### Finding the biaxial strain in the (0001) plane that gives SnSeS (P3m1) a chosen volume per atom

We want the volume per atom of SnSeS (P3m1) to come to 23.92 Å³, give or take 0.03 Å³, by changing the biaxial strain in the (0001) plane. Each run is a calculation with SevenNet-0+D3(BJ) in SevenNet. Only the following settings are available for runs: -1.6, -0.8, 0, +0.8 and +1.6 %.

A first calculation at 0 % yields 23.58 Å³. Our current result is too low. We know that stretching a crystal usually gives it more volume, and this tells us to move to +1.6 %. There the value is 23.92 Å³. The value falls within the tolerance, so no further runs are needed. In all, the search took two runs.